# Setting the minimum direct gap of ScInN2 (C2/m) through the choice of biaxial strain in the (001) plane

Which biaxial strain in the (001) plane gives ScInN2 (C2/m) a minimum direct gap of 1.060 eV, within 0.020 eV? Runs with PBEsol in CP2K 2026.2 settle it. Relaxation of the structures had been done earlier, with r2SCAN. The available settings are 0, +1.5, +3 and +4.5 %, and no others.

The first run, at 0 %, gives 1.254 eV. The first run used an end setting of the range and its result was too high, so only settings on one side remain. The next is +3 %, which gives 0.875 eV. From a straight line through the last two points, the target lies at about +1.5 %. At +1.5 %, the nearest available setting, the run gives 1.049 eV. The result is close enough to 1.060 eV, and the search ends here.